The formation energy of crystals of space group Cm: locating a crystal with a wanted value

Here it is shown how one of 12 crystals of space group Cm can be found with a formation energy within 0.0700 eV/atom of -0.4035 eV/atom. Each calculation is made with PW91 in SIESTA and covers a single candidate. The volume per atom of each candidate is known from earlier calculations and is listed in the following table.

| candidate | volume per atom (Å³) |
|---|---|
| Rb2K2Se3S3 | 32.11 |
| In4As3P | 29.02 |
| Zn3CdO4 | 13.43 |
| Al4Ga2As5P | 23.39 |
| Al4As3P | 23.06 |
| ScIn3O6 | 13.53 |
| Si5Ge5Sn2 | 24.58 |
| Cs2Rb2Se3S3 | 35.65 |
| Zr2SiGe3 | 18.30 |
| Hf2TiNbO8 | 14.01 |
| Zr3Hf2TiN4 | 13.98 |
| Ti3VC2N2 | 9.68 |

From earlier results it is known that, for crystals of space group Cm, the formation energy is mostly higher when the volume per atom is larger. This rule, which is limited to crystals of space group Cm, is followed here.

To begin with, the formation energy of Zn3CdO4 is calculated. It is -1.3666 eV/atom.

The value is too low. The next candidate is therefore Al4As3P, whose volume per atom of 23.06 Å³ is larger, and -0.5878 eV/atom is found for it.

The next candidate is chosen with a straight line through the last two results, which meets the target at a volume per atom of about 25.34 Å³. This is closest to Si5Ge5Sn2 (24.58 Å³), which gives 0.0972 eV/atom.

A smaller volume per atom should bring the value down, so Al4Ga2As5P is chosen, with 23.39 Å³. Its result is -0.4984 eV/atom.

The search ends without a match. From the results obtained so far and the rule used to guide the search, the wanted crystal is expected to have a volume per atom between 23.39 Å³ and 24.58 Å³, but none of the untried candidates falls in that range. The closest result, -0.4984 eV/atom, was obtained for Al4Ga2As5P.